What we set out to find was the share of Si replaced by Sb that brought the maximum gap near the Fermi level of Si2GeN4 (Pm) to 3.4 eV within 0.1 eV, using PBE calculations in GPAW. Only the settings 0, 8.33, 12.5 and 25 % are admissible for the calculations.

We opened with a run at 8.33 %. It returned 1.8 eV. Since the result was too low and one run said nothing about the direction, the next run went at 0 %. It came out at 3.4 eV. This was close enough to 3.4 eV, so no further runs were needed.